The thickness of a film with (010) faces at which the electron affinity of MgZn2O3 (Imm2) reaches 4.24 eV, within 0.03 eV, was sought by calculations at the HSE06@PBE level with GPAW. The calculations were based on structures relaxed in advance with PBE. Calculations can be performed only at the following settings: 4.9, 9.8, 14.7 and 19.6 Å.

A first calculation was made at 4.9 Å, yielding 3.83 eV.

A value below the target was obtained in the first run, which used a setting at one end of the range. The search is therefore continued on the one remaining side, with 14.7 Å. The result is 4.38 eV.

The target falls between the values obtained at 4.9 Å and 14.7 Å. An intermediate run at 9.8 Å gave 4.24 eV.

The tolerance is met, and the search is concluded with three runs in total.